## A worked search: maximum zone-centre phonon frequency without LO shift across crystals of two elements

Here we search among crystals. There are 14 crystals of two elements to choose from. We want a maximum zone-centre phonon frequency without LO shift of 324 cm⁻¹ (within 30 cm⁻¹). Each calculation uses VASP with PBEsol and covers one candidate. Earlier calculations give the mean nearest-neighbour distance of each candidate. They are listed below.

| candidate | mean nearest-neighbour distance (Å) |
|---|---|
| BaCl2 (P-62m) | 3.124 |
| Li3Ag (Fm-3m) | 2.759 |
| NbRu (P4/mmm) | 2.724 |
| HfH2 (I4/mmm) | 2.028 |
| In2Pb (antifluorite) | 3.139 |
| TeO2 (rutile) | 2.156 |
| YIn (CsCl type) | 3.208 |
| InPd3 (I4/mmm) | 2.772 |
| Ca3Al (Fm-3m) | 3.393 |
| WB2 (P6/mmm) | 1.962 |
| ZrS (WC type) | 2.612 |
| NbW (Cmmm) | 2.769 |
| BeSe (zinc blende) | 2.223 |
| Mg3Bi2 (P-3m1) | 2.957 |

Among crystals of two elements, a larger mean nearest-neighbour distance mostly goes with a lower maximum zone-centre phonon frequency without LO shift. This guides our choice.

Candidate one is In2Pb, with a result of 90 cm⁻¹.

Since the value is too low, a crystal with a smaller mean nearest-neighbour distance is chosen next. This is InPd3, with 2.772 Å, and it gives 207 cm⁻¹.

With the result below the target, the search moved to NbRu, whose mean nearest-neighbour distance is smaller at 2.724 Å, and obtained 159 cm⁻¹.

Against expectation, NbRu moved us away from the target. The mean nearest-neighbour distance does not settle everything. We continue the search. To bring the value up, the next candidate has a smaller mean nearest-neighbour distance: BeSe (2.223 Å). The result is 509 cm⁻¹.

A linear estimate gives a mean nearest-neighbour distance of about 2.488 Å. We choose ZrS, whose mean nearest-neighbour distance of 2.612 Å is the closest remaining. The calculation gives 330 cm⁻¹.

So this is the crystal that matches the target of 324 cm⁻¹. The search ends.